The aim was to find the strain along [110] under uniaxial stress at which the density of Al7NiPt2Ru4 (P4mm) reached 9.111 g/cm³ within 0.004 g/cm³. This was determined from MACE-MPA-0 calculations in MACE. The grid of settings comprised -2.4, -1.6, -0.8 and 0 % only.

At 0 %, the initial calculation yielded 9.080 g/cm³.

The result was too low. It is known that stretching a crystal usually lowers its density. The search therefore moved to -0.8 %, and this run gave 9.111 g/cm³. The result met the target of 9.111 g/cm³ within the tolerance, so no further runs were made.